Calculations with PBEsol in VASP 6.6.1 serve to determine the biaxial strain in the (001) plane at which CrGe (P2_13) reaches a density of 8.27 g/cm³, within 0.01 g/cm³. Calculations can be carried out only at the following settings: -3, -2, -1 and 0 %.

Starting at 0 %, the result is 7.97 g/cm³.

So far the result is too low, and stretching a crystal usually lowers its density. This points to −2 % as the next setting, which yields 8.17 g/cm³.

Next, a linear estimate through the last two runs gives about −3.0 %, so the run is made at −3 %, the nearest available. It gives 8.27 g/cm³.

The target of 8.27 g/cm³ is met at −3 %, with 8.27 g/cm³, after three runs.

Listed in the following table are all runs, in the order they were made.

| strain (%) | density (g/cm³) |
|---|---|
| 0 | 7.97 |
| −2 | 8.17 |
| −3 | 8.27 |